## Tuning the mean nearest-neighbour distance of NiPdSi (P-62m) by share of Pd replaced by Ir

At which share of Pd replaced by Ir does the mean nearest-neighbour distance of NiPdSi (P-62m) come to 2.302 Å, within 0.001 Å? Calculations with PBEsol, run in VASP, are used to settle this. No runs can be made between the listed settings, which are 0, 33.3, 66.7 and 100 %.

At 66.7 %, the starting point, the result is 2.305 Å. The value lies above the target. Since one run alone does not reveal the direction, a second run is made at 0 %, which gives 2.350 Å. The last step moved the value the wrong way, so the next run is at 100 %, on the other side, and gives 2.302 Å. The result is within the tolerance, so the workflow accepts it and stops the search.